## Tuning the volume per atom of HfSe2 (CdI2 type) by strain along [0001] under uniaxial stress

For HfSe2 (CdI2 type), we look for the strain along [0001] under uniaxial stress that gives a volume per atom of 24.529 Å³ within 0.040 Å³, using rev-vdW-DF2 calculations in Quantum ESPRESSO 7.5. The setup permits runs at -2, -1, 0, +1 and +2 %. No intermediate or further settings enter the calculation.

The first run, at +1 %, gives 25.101 Å³. The current value is too high. Since stretching a crystal usually gives it more volume, the search moves to 0 %, which gives 24.882 Å³.

From a linear estimate through the last two points, the target lies at about -1.6 %. At the nearest setting, -2 %, we find 24.453 Å³. The runs at -2 % and 0 % enclose the target. We place the next run at -1 % and get 24.664 Å³. The search ends without a match. Settings -2 % and -1 % sit next to each other and their results enclose 24.529 Å³, yet both miss the tolerance. The nearer one is -2 % at 24.453 Å³. Interpolating linearly between them gives roughly -1.6 %.